How to pick, from crystals of space group P-43m, a crystal with a chosen minimum optical phonon frequency

Which of 10 crystals of space group P-43m has a minimum optical phonon frequency of 245.4 cm⁻¹, within 4.0 cm⁻¹? We calculate the minimum optical phonon frequency with PBEsol in VASP 6.6.1, one candidate at a time.

The following table collects the mean nearest-neighbour distance of each candidate from earlier calculations.

```
candidate,mean nearest-neighbour distance (Å)
Cu3SbTe4,2.6931
LiAlH4,1.6645
Si3Sn5,2.6382
LaSc3N4,2.1499
Zr4CoIr3Sb4,2.6639
Ga4AsN3,2.0531
Mg3ZnTe4,2.7022
Mn4Se3S,2.4362
Cd4TeS3,2.5756
NaHfCu3Se4,2.5038
```

Earlier results for crystals of space group P-43m show that those with a larger mean nearest-neighbour distance mostly have a lower minimum optical phonon frequency. We can use this to guide our choice.

We start with Zr4CoIr3Sb4. The calculation gives 101.7 cm⁻¹. Since the value falls short, we look for a smaller mean nearest-neighbour distance. Ga4AsN3 has 2.0531 Å, and its result is 128.2 cm⁻¹. The result is below the target. Following the rule of thumb, we move to a smaller mean nearest-neighbour distance and choose LiAlH4 (1.6645 Å), which gives 247.0 cm⁻¹. This crystal matches the target closely enough, and the search is complete.